Exercise: at which biaxial strain in the (001) plane does the in-plane stress of TaNbAl2O8 (Cm) reach -5.63 GPa, within 0.60 GPa? We answer this with calculations using PBE in VASP. Calculations are available only at -1.5, -0.75, +0.75 and +1.5 %.

At -0.75 %, the first calculation gives -2.85 GPa. The value so far is too high. We know that more stretching needs more tensile stress. So the next setting is -1.5 %, on the side this points to. It gives -5.87 GPa. The result lies within the tolerance. We are done after two runs.